Among 10 crystals that contain indium, the task is to find one with a band gap of 0.90 eV, within 0.10 eV. The band gap is calculated with G0W0@r2SCAN in VASP, one candidate at a time. Before these calculations, the structures were relaxed with r2SCAN. For each candidate, the mean atomic mass is already known and is given in the following table.

```
candidate          mean atomic mass (u)
LiInSe2 (I-42d)                      70
LiInO2 (I4_1/amd)                    38
AlGa4In3As8 (Pm)                     78
AlGa4In3N8 (Pm)                      48
KInP2S7 (C2)                         40
Sc2In2P3F3 (C2)                      47
GaInCdO4 (R3m)                       52
Sc2AlIn2N5 (R-3m)                    42
AlInAs2 (P3m1)                       73
In3AsP2 (I-4m2)                      80
```

The selection is guided by a trend seen in earlier results for crystals that contain indium: a higher mean atomic mass mostly comes with a smaller band gap. First, GaInCdO4 is calculated, giving 2.02 eV. That is too high. A candidate with a higher mean atomic mass is needed, so LiInSe2 (70 u) comes next and gives 3.01 eV. Contrary to the rule of thumb, LiInSe2 moved the result further from the target. This shows that the mean atomic mass is not all that matters. We continue. Since the value is too high, the next choice is In3AsP2, with a higher mean atomic mass of 80 u. The result is 0.93 eV. That value is close enough to 0.90 eV, so this crystal is the one sought, found after three runs.